# Search over share of Ga replaced by Al for a specified volume per atom of Ga2PN (P4/mmm)

We require the share of Ga replaced by Al that brings the volume per atom of Ga2PN (P4/mmm) to 12.298 Å³ (tolerance 0.050 Å³). Runs were made with the unnamed plane-wave code at the HSE06 level. Only the settings 0, 25, 50, 75 and 100 % are available for calculation.

At 50 % the result is 12.836 Å³. Too high, and the direction is not yet known, so a second point was taken at 100 %, giving 12.322 Å³. The value falls within tolerance, which concludes the search after two runs.